Which biaxial strain in the (0001) plane gives LiNbO3 (R-3c) a mean nearest-neighbour distance of 1.946 Å? A deviation of up to 0.008 Å is accepted. The mean nearest-neighbour distance is calculated with SevenNet-0 in SevenNet 0.13.0. The available settings are -4.5, -3, -1.5 and 0 %. No others can be computed.

The first setting tried is -3 %. It yields 1.926 Å. So far the result is too low. We know that stretching a crystal usually moves its atoms apart. That points to -1.5 %, which gives 1.964 Å. Between -3 % and -1.5 % there is no further setting to try. Their results enclose 1.946 Å but lie outside the tolerance. -1.5 % comes closest, with 1.964 Å. Interpolating gives roughly -2.2 %.